Let's find a crystal among 11 crystals with the Heusler structure whose transverse speed of sound is 3.85 km/s, within 0.06 km/s. We run the unnamed code with PBE on one candidate at a time. Here is the mean atomic mass of each candidate, known before the search starts.

| candidate | mean atomic mass (u) |
|---|---|
| Al2CoCu | 44.11 |
| Al2CoNi | 42.90 |
| Hf2TiMo | 125.20 |
| TiCo2Mo | 65.42 |
| NbWMo2 | 117.16 |
| Al2RhRu | 64.49 |
| Li2TiAl | 22.18 |
| TiBeCo2 | 43.69 |
| MnCo2Si | 50.22 |
| TiAl2Pt | 74.23 |
| TiMn2Mo | 63.42 |

We can use a trend from earlier results: among crystals with the Heusler structure, when the mean atomic mass goes up, the transverse speed of sound mostly goes down. So when the transverse speed of sound should be lower, we pick a candidate whose mean atomic mass is higher. First up is TiBeCo2, with a transverse speed of sound of 3.97 km/s. The result exceeds the target, so a higher mean atomic mass is needed. MnCo2Si has 50.22 u and gives 3.82 km/s. This is the crystal we were looking for, so the search ends here.